For ScAl3 (Cu3Au type), the pressure is sought at which the lattice parameter a equals 3.9870 Å to within 0.0100 Å. The calculations use r2SCAN in the unnamed plane-wave code. Calculations are possible at 0, 2.5, 5 and 10 GPa and at no other settings.

The initial run at 5 GPa gives a value of 4.0211 Å. It is known that pressure usually shortens the lattice parameters. With the current value too high, this points to 10 GPa as the next setting, which gives 3.9668 Å. No setting meets the tolerance. The target of 3.9870 Å lies between the results for 5 GPa and 10 GPa, which are neighbouring settings, but neither result is close enough. The closer of the two is 10 GPa, with 3.9668 Å. A straight line between the two results reaches the target at about 8.1 GPa.